We have 9 crystals that contain germanium. We want one whose formation energy is -2.92 eV/atom, give or take 0.06 eV/atom. Candidates are calculated one by one with PBEsol in VASP. From earlier calculations we have the volume per atom of all candidates. The table lists them.

```
candidate   structure  volume per atom (Å³)
EuZnGe           Immm                21.354
WMoSiGe          P3m1                15.091
ZnCuGe2O6          R3                 9.867
Pd2Ru2SiGe      P-6m2                13.710
WGeO5            Pmm2                12.151
Ba2Si3Ge       C222_1                25.546
Zr2SiGeO8       I-4m2                11.339
NiPd2RuGe2      P-4m2                14.162
MgSi2GeP4         I-4                20.034
```

In crystals that contain germanium, volume per atom and formation energy mostly move together. Those with a larger volume per atom tend to have a higher formation energy. We choose with this in mind. Our first choice is WMoSiGe. The calculation gives -0.12 eV/atom. This is above the target. Next comes Zr2SiGeO8, whose volume per atom is smaller: 11.339 Å³. It gives -2.96 eV/atom. The search ends here. This crystal is the one.